Screening crystals that contain hafnium by longitudinal speed of sound

One of 10 crystals that contain hafnium is to be found whose longitudinal speed of sound is 4.05 km/s, to within 0.10 km/s. PBEsol calculations in Quantum ESPRESSO 7.5 treat one candidate at a time.

Known volumes per atom of the candidates, from earlier calculations:

| candidate | structure | volume per atom (Å³) |
|---|---|---|
| HfZnCu2 | Heusler | 14.055 |
| HfH2 | I4/mmm | 8.463 |
| Hf2Hg | I4/mmm | 20.997 |
| HfPt | Cmcm | 18.219 |
| HfTiC2 | P4/mmm | 11.177 |
| Hf2NbC2N | I4mm | 11.546 |
| HfPtRuSi2 | I-4m2 | 15.193 |
| HfO2 | fluorite | 10.548 |
| HfTi3CN3 | Pm-3m | 10.039 |
| ZrHf3N4 | Pm-3m | 11.473 |

Guide: among crystals that contain hafnium, earlier results link a larger volume per atom with a lower longitudinal speed of sound in most cases.

The search starts with HfZnCu2, which gives 4.41 km/s.

Too high, so next a crystal with a larger volume per atom: HfPtRuSi2, at 15.193 Å³. It gives 5.42 km/s.

HfPtRuSi2 does not follow the guide, as its result moved away from the target. So more than volume per atom matters, and the search continues. To lower the result, the next crystal has a larger volume per atom: HfPt, 18.219 Å³, giving 4.04 km/s.

This crystal meets the target 4.05 km/s, and the search ends.